Target: a volume per atom of 22.29 Å³ for AlGa5As2P4 (P3m1), within 0.02 Å³. The setting to vary is the strain along [11-20] under uniaxial stress. All runs use PBE in VASP 6.6.1. The search is limited to -1.6, -0.8, 0, +0.8 and +1.6 %. Runs cannot be made at any other setting.

The first run is at +0.8 %. It gives 22.19 Å³.

So far the result is too low. Since stretching a crystal usually gives it more volume, the search moves to +1.6 %. That run gives 22.29 Å³.

The run at +1.6 % gives 22.29 Å³. That meets the target of 22.29 Å³. The search took two runs.